**Identifying a crystal with the required bulk modulus among crystals that contain calcium**

Calculations with MACE-MPA-0 in MACE 0.3.16 are carried out on 14 crystals that contain calcium, one at a time, to find one with a bulk modulus of 142.0 GPa, within 5.0 GPa. Values of the formation energy from earlier calculations are available for each candidate and are shown in the table below.

| candidate | structure | formation energy (eV/atom) |
|---|---|---|
| Ca2ZnO3 | Immm | -2.502 |
| CaZn5CdCo5 | P3m1 | 0.037 |
| Ca4CSI2 | C2/m | -1.190 |
| CaZrPI | R3m | -1.103 |
| BaCaAl4Ga4 | Cmmm | -0.356 |
| Ca8Sb4H2O | I4/mmm | -1.260 |
| Ba2CaSn3O9 | P4/mmm | -2.297 |
| BaCaHf2O6 | Pmm2 | -3.475 |
| CaCoPdAs2 | I-4m2 | -0.599 |
| CaGe2 | R-3m | -0.475 |
| Ca3Li3CdPb | R-3m | -0.142 |
| SrCaCl4 | R-3m | -2.543 |
| BaCaTi2O6 | Fm-3m | -3.210 |
| Ba2CaNb3O9 | Cmmm | -2.874 |

Earlier results for crystals that contain calcium show that those with a higher formation energy mostly have a lower bulk modulus. This relation is used to guide the choice of candidates.

The search begins with Ca8Sb4H2O. Its bulk modulus is calculated to be 44.2 GPa.

Being below the target, this result points to a crystal with a lower formation energy. BaCaHf2O6, whose formation energy is -3.475 eV/atom, gives 143.8 GPa.

With this result the search is complete after two runs. The crystal matches 142.0 GPa within the tolerance.